This search covers 14 films with (100) faces and targets an ionisation energy of 5.03 eV within 0.10 eV. The ionisation energy is calculated for each candidate in turn, with PBE in VASP 6.6.1.

We start from the mean nearest-neighbour distance of the candidates, as found in earlier calculations.

```
candidate        crystal structure    film  mean nearest-neighbour distance (Å)
ZnHg2Te2Se(100)              I-4m2   6.7 Å                               2.6738
HfTiO4(100)                   P2_1  14.8 Å                               1.9647
GeSnO4(100)                P-42_1m   7.0 Å                               1.9079
TiO2(100)                 P4_2/mnm   9.3 Å                               1.8558
AlIn2N3(100)                Cmc2_1   5.1 Å                               1.9818
Al4GaP5(100)                 I-4m2   3.9 Å                               2.3014
LiBeP(100)                  P4/nmm   5.4 Å                               2.2691
SnO2(100)                     Pbcn   9.6 Å                               2.0386
Sc5AlN6(100)                  C2/m  20.1 Å                               2.1738
GaInAsP(100)                Pmn2_1   8.3 Å                               2.4418
ZrTiO4(100)                P-42_1m   9.5 Å                               1.9036
Al2GaP2N(100)                I-4m2   7.3 Å                               2.1107
GaInN2(100)                 Pmn2_1   5.1 Å                               1.9576
Al3Ga2As5(100)               I-4m2   6.1 Å                               2.4711
```

Earlier results for films with (100) faces show that those with a larger mean nearest-neighbour distance mostly have a lower ionisation energy, which guides our choice among them. We start with LiBeP(100), which gives 4.49 eV. Since the value falls short, we try Al2GaP2N(100), whose mean nearest-neighbour distance is smaller at 2.1107 Å. It gives 4.98 eV. This crystal is the one we were looking for, and the search ends here after two runs.